This search goes through 10 crystals that contain indium to find one with an elastic constant C11 of 317 GPa, within 8 GPa. The elastic constant C11 is calculated with PET-OMat-S+D3(BJ) in UPET, one candidate at a time.

Earlier calculations give the formation energy of each candidate, listed in the table below.

```
candidate,structure,formation energy (eV/atom)
In7Sb3As4,R3m,-0.0881
Al2In2Se3S,P3m1,-0.5917
AlGa4InSb6,R3,-0.0616
V3In3N8,P-6,-0.2362
Al2Ga2InP5,R3m,-0.4104
AlGa4InAs6,R3,-0.2763
AlGa3In2N6,P31m,-0.5487
Al2InAs2P,I-4m2,-0.3562
AlGa4InN6,R3,-0.6571
GaIn2Sb3,I-4m2,-0.0380
```

Since earlier results for crystals that contain indium show that a higher formation energy mostly comes with a lower elastic constant C11, the formation energy gives us a hint about where to look. As a first try, V3In3N8 gives 95 GPa. This is too low, so a crystal with a lower formation energy is taken next: AlGa4InN6, with -0.6571 eV/atom. It gives 315 GPa. This is the crystal we were looking for, so the search is finished.